Determination of the share of Ga replaced by Al that yields a prescribed maximum zone-centre vibration frequency in GaInN2 (P3m1)

A sequence of runs with PBEsol in the unnamed plane-wave code is carried out to identify the share of Ga replaced by Al at which the maximum zone-centre vibration frequency of GaInN2 (P3m1) equals 690.5 cm⁻¹ within 3.0 cm⁻¹. The settings considered here are restricted to 0, 33.3, 66.7 and 100 %.

A first calculation at 100 % gives 704.6 cm⁻¹. Since the result at the outermost setting already exceeded the target, only settings on one side were left. The calculation was then repeated with 33.3 %, which gave 691.6 cm⁻¹. The result is therefore sufficiently close to the target of 690.5 cm⁻¹, and no further runs were needed.